### Screening crystals that contain sulfur for a target minimum direct gap

One candidate at a time, r2SCAN runs in VASP look for a crystal among 14 crystals that contain sulfur with a minimum direct gap of 1.12 eV, within 0.10 eV. Before these calculations, the crystal structures had been relaxed with PBE.

The mean atomic mass of each candidate is already known:

| candidate | mean atomic mass (u) |
|---|---|
| GaInTeS (Pm) | 86.05 |
| Cu2ZnSnS4 (Pmn2_1) | 54.93 |
| Ga4Te3S (Cmmm) | 86.72 |
| Mg8SeS7 (P3m1) | 31.11 |
| ZrHfS4 (Pmmn) | 66.33 |
| HfS2 (P4_2/nmc) | 80.87 |
| BaZrS3 (P6_3/mmc) | 64.95 |
| Zn4HgS5 (R3m) | 62.24 |
| Pb5SeS4 (Immm) | 124.32 |
| Cd4SeS3 (Amm2) | 78.10 |
| Zn5Se2S3 (R3m) | 58.10 |
| Au4SeS (Amm2) | 149.82 |
| AlGaIn2S6 (Cm) | 51.87 |
| Al2S3 (R-3c) | 30.03 |

Since a higher mean atomic mass has mostly meant a smaller minimum direct gap for crystals that contain sulfur in earlier results, the next candidate is picked by its mean atomic mass.

Starting with Ga4Te3S, the calculated minimum direct gap is 0.26 eV.

To go up, the next choice is Zn5Se2S3, whose mean atomic mass of 58.10 u is lower. It gives 1.93 eV.

The linear estimate from the last two results is a mean atomic mass of about 71.98 u. The closest remaining candidate is ZrHfS4, at 66.33 u: 1.16 eV.

This is the crystal that was wanted, and the search ends.